The task is to find which of 11 bismuth-doped crystals has a change in volume per atom of 1.9 %, within 0.1 %. The change in volume per atom is calculated for one candidate at a time, with r2SCAN in VASP 6.6.1. We begin from the distances to the site's neighbours obtained in earlier calculations, shown for each candidate in the table that follows.

| candidate | crystal structure | defect | mean distance to neighbours (Å) |
|---|---|---|---|
| PtTe2 | CdI2 type | Bi-doped, cell of 27 atoms | 2.80 |
| Pt8Si5Ge3 | Pm | Bi-doped, cell of 32 atoms | 2.87 |
| MgPbTeSe | R3m | Bi-doped, cell of 28 atoms | 3.14 |
| ZrTi2N3 | P-3m1 | Bi-doped, cell of 24 atoms | 2.37 |
| InP | rock salt | Bi-doped, cell of 32 atoms | 2.82 |
| Sr2SnO4 | Cmce | Bi-doped, cell of 28 atoms | 2.20 |
| SnPb3Te3Se | P4/mmm | Bi-doped, cell of 32 atoms | 3.21 |
| MnRh2O4 | spinel | Bi-doped, cell of 28 atoms | 2.22 |
| ZnSiAs2 | I-42d | Bi-doped, cell of 32 atoms | 2.74 |
| InN | wurtzite | Bi-doped, cell of 36 atoms | 2.32 |
| CdSnAs2 | P-4m2 | Bi-doped, cell of 32 atoms | 2.88 |

Within bismuth-doped crystals, those with a larger distance to the site's neighbours have in earlier results mostly shown a smaller change in volume per atom, so the distance to the site's neighbours serves as a guide when choosing among the candidates.

Beginning with Bi-doped Sr2SnO4, we find a change in volume per atom of 3.8 %. Since the result is above the target, we turn to a crystal with a larger distance to the site's neighbours, namely Bi-doped ZnSiAs2 (2.74 Å). It gives 3.4 %. The result is too high, so we pick Bi-doped MgPbTeSe, which has a larger distance to the site's neighbours of 3.14 Å. Its calculation gives 0.1 %. On a straight line through the last two points, the target corresponds to a distance to the site's neighbours of about 2.92 Å. We therefore take Bi-doped CdSnAs2, whose distance to the site's neighbours of 2.88 Å is the closest left, and obtain 1.9 %. The search is thus finished after four runs, since this crystal is the one we set out to find.